**Matching a set minimum direct gap within a group of crystals that contain indium**

This search covers 15 crystals that contain indium. The goal is a minimum direct gap of 1.927 eV, within 0.060 eV. Candidates are calculated one at a time with PBEsol in FLEUR. These calculations start from structures relaxed with PBE.

We already have the mean atomic mass of each candidate. The table shows these values.

| candidate | mean atomic mass (u) |
|---|---|
| YScInN3 (P3m1) | 48.45 |
| Al3InSb4 (Amm2) | 85.35 |
| AlInAsP (R3m) | 61.92 |
| GaIn3P4 (P-43m) | 67.26 |
| ScInN2 (C2/m) | 46.95 |
| ScInO3 (P6_3/mmc) | 41.55 |
| ZnIn2O4 (spinel) | 51.29 |
| AlInO3 (R-3c) | 37.96 |
| Al2InP3 (P3m1) | 43.62 |
| Sc2InN3 (Immm) | 41.13 |
| AlGaInP3 (Imm2) | 50.74 |
| Cs2NaInF6 (Fm-3m) | 51.76 |
| Sc3InN4 (R-3m) | 38.21 |
| ScAlInN3 (I4mm) | 38.13 |
| InCo3SnS2 (R-3m) | 67.78 |

For crystals that contain indium, earlier results link two properties. A higher mean atomic mass mostly comes with a smaller minimum direct gap. We pick candidates with this in mind.

First comes Sc3InN4. The calculated minimum direct gap is 1.603 eV. We are below the target. Next is AlInO3, with a lower mean atomic mass of 37.96 u. Its result is 1.925 eV. The value agrees with 1.927 eV within the tolerance. So this crystal is the one we wanted.